Selecting from crystals of two elements by effective hole mass

Among 10 crystals of two elements, a crystal with an effective hole mass of 1.689 mₑ, within 0.070 mₑ, was sought. Candidates were calculated one after another with optB88-vdW in CP2K.

The table below lists the minimum direct gap of the candidates, as obtained in earlier calculations.

| candidate | minimum direct gap (eV) |
|---|---|
| Cu3P (ReO3 type) | 0.87 |
| BaO2 (I4/mmm) | 2.47 |
| CdS (zinc blende) | 0.88 |
| CaH2 (Pnma) | 3.87 |
| Si3Ge7 (Cm) | 0.42 |
| AlSb (wurtzite) | 1.06 |
| GeO (Pnma) | 1.82 |
| CaF2 (fluorite) | 7.47 |
| GaSe (C2/m) | 1.19 |
| Si11Ge (Pmm2) | 0.88 |

For crystals of two elements, a larger minimum direct gap had mostly coincided with a larger effective hole mass in earlier results, so candidates were selected with this in mind. First, GeO was calculated, with a result of 0.576 mₑ. The result was too low. A candidate with a larger minimum direct gap was therefore chosen, CaH2 at 3.87 eV, and it gave 1.678 mₑ. With this result the crystal being looked for had been found, after two runs.